Sought: the biaxial strain in the plane normal to [111] that brings the band gap of InP (zinc blende) to 0.90 eV, within 0.02 eV. Each run uses r2SCAN in the unnamed code. Runs are restricted to 0, +0.42, +0.83, +1.25, +1.67, +2.08 and +2.5 %, and the search is confined to these settings.

Starting at +2.5 %, the result is 0.66 eV. Since the first run already used an end setting and fell short, the remaining candidates all lie on one side of it. Of these, +2.08 % was tried next and gave 0.72 eV. A straight line through the last two runs reaches the target at about +0.82 %. The nearest available setting, +0.83 %, gives 0.90 eV. That result is within the tolerance, and the search stops after three runs.